Runs with PBE+D3(BJ) in CP2K 2026.2 are used to find the biaxial strain in the (0001) plane at which AlInAsP (P3m1) has a density of 4.14 g/cm³, to within 0.01 g/cm³. Calculations are available only at the following settings: -0.75, 0, +0.75 and +1.5 %.

At -0.75 %, the first run yields 4.28 g/cm³.

It is known that stretching a crystal usually lowers its density. With the current value too high, the next run therefore uses 0 % and returns 4.23 g/cm³.

A linear estimate based on the last two runs gives about +1.35 %. Taking the nearest available setting, +1.5 %, the result is 4.14 g/cm³.

As this falls within the tolerance, the search is complete.